This entry records a search among 14 crystals of two elements for one with a maximum zone-centre phonon frequency without LO shift of 1549 cm⁻¹, to within 20 cm⁻¹. Candidates are calculated one after another using PET-OMAD-S in UPET 0.3.1. From previous calculations, the following values of the volume per atom are known for the candidates.

| candidate | volume per atom (Å³) |
|---|---|
| TaN (NiAs type) | 10.635 |
| NiSi (Pnma) | 11.826 |
| LuRh2 (cubic Laves) | 16.756 |
| In3Pd2 (P-3m1) | 19.628 |
| AlMo3 (Pm-3n) | 14.876 |
| AuSb2 (Pa-3) | 24.755 |
| VW3 (Cmmm) | 15.074 |
| La3Sn (Cu3Au type) | 30.168 |
| NiH (P4_2/mmc) | 6.750 |
| SrSe (rock salt) | 29.750 |
| LuAl3 (Cu3Au type) | 17.937 |
| Si9Ge (R3m) | 20.265 |
| TaPd (P4/mmm) | 15.738 |
| Ge5Sn7 (P3m1) | 29.578 |

Among crystals of two elements, a larger volume per atom has in earlier results mostly gone with a lower maximum zone-centre phonon frequency without LO shift, and the selection is made accordingly.

First, In3Pd2 was calculated, giving 185 cm⁻¹. The result falls short of the target. The next candidate is therefore NiH, whose volume per atom is smaller at 6.750 Å³. Its result was 1544 cm⁻¹. This identifies the crystal in question, and no further candidates were examined.